This search targets a uniaxial stress of -0.823 GPa (within 0.080 GPa) for CuAgAu2Sn2 (Immm), varying the strain along [100] under uniaxial stress. All runs use PET-OMat-S in UPET. Runs can be performed at -2, -1, +1 and +2 %, but not at any intermediate setting.

We start at +1 %, which gives 0.459 GPa. The result so far is too high. Since more stretching needs more tensile stress, we move to -2 %, which gives -0.848 GPa. This matches the target of -0.823 GPa within the tolerance, so the search ends.